The aim is a crystal among 12 crystals of space group Cm whose maximum zone-centre phonon frequency without LO shift is 1174 cm⁻¹, within 40 cm⁻¹. The maximum zone-centre phonon frequency without LO shift is obtained with PET-OMat-S in UPET 0.3.1 for one candidate after another.

Earlier calculations provide the volume per atom of all candidates. They are listed here.

```
candidate    volume per atom (Å³)
B5P4N                      10.498
Y2In3BN6                   14.935
Ge2SnTe2Se                 28.469
Zr2Zn5Pd5                  16.410
Co4NiCu5                   11.348
TaVH                       11.409
AlB3SbN3                   12.647
HfTiSi3Ge                  15.829
AlIn3Bi2Sb2                36.559
Al2Ga3Sb3N2                20.511
ZnCdSn2O4                  18.561
MgZn3Se4                   24.463
```

For crystals of space group Cm, earlier results link the volume per atom to the maximum zone-centre phonon frequency without LO shift: where the volume per atom is larger, the maximum zone-centre phonon frequency without LO shift is mostly lower. The choice of candidates follows this. The first candidate is TaVH, with a maximum zone-centre phonon frequency without LO shift of 1506 cm⁻¹. With the value too high, the next candidate is Zr2Zn5Pd5, with a larger volume per atom (16.410 Å³). It yields 308 cm⁻¹. Linear estimation places the target at a volume per atom near 12.795 Å³. Among the candidates left, AlB3SbN3 lies nearest, at 12.647 Å³, and its result is 1153 cm⁻¹. This crystal satisfies the target, and no further candidates are needed.